### Which of the crystals that contain aluminium has the wanted effective hole mass

The aim is to find, among 12 crystals that contain aluminium, one whose effective hole mass comes to 2.66 mₑ, within 0.05 mₑ. I ran PBEsol in VASP for one candidate at a time. Here are the candidates with their band gap, as found in earlier calculations:

```
candidate            band gap (eV)
Al2GaSbP2 (Imm2)               0.7
Sc5AlGaN7 (Cm)                 0.3
NaLi3Al4O8 (C2)                4.3
Sc4AlGa2InN8 (P2/m)            0.8
MgZn5Al4N8 (C2)                1.4
ScAl4Ga2InP8 (Pm)              1.0
Al4In6SbAs8P (P1)              0.4
Al5InSb4As2 (Cm)               0.5
AlGa5N6 (Pm)                   2.0
Al3GaSb4 (I-42m)               0.8
AlIn3S4 (Cc)                   1.2
YScAl2O6 (P-3m1)               3.9
```

I chose candidates using a trend from earlier results for crystals that contain aluminium. Within this group, a larger band gap is mostly accompanied by a larger effective hole mass.

The search began with Al5InSb4As2, which gave an effective hole mass of 0.18 mₑ.

Since the result was too low, the next candidate needed a larger band gap. I chose NaLi3Al4O8, with 4.3 eV, and got 2.66 mₑ.

The value is close enough to 2.66 mₑ, so this crystal is the one I wanted, found after two runs.